For SiC (zinc blende), we search for the pressure that brings the mean nearest-neighbour distance to 1.8640 Å. A result within 0.0010 Å counts as a match. The method is LDA, and the program is CP2K. The runs are limited to 0, 2.5, 5, 7.5 and 10 GPa.

At 0 GPa, the first run gives 1.8704 Å. It is known that pressure usually brings the atoms closer together. The current value is too high, so the next setting was 2.5 GPa. This run gave 1.8637 Å. This is within the tolerance, and the search is finished.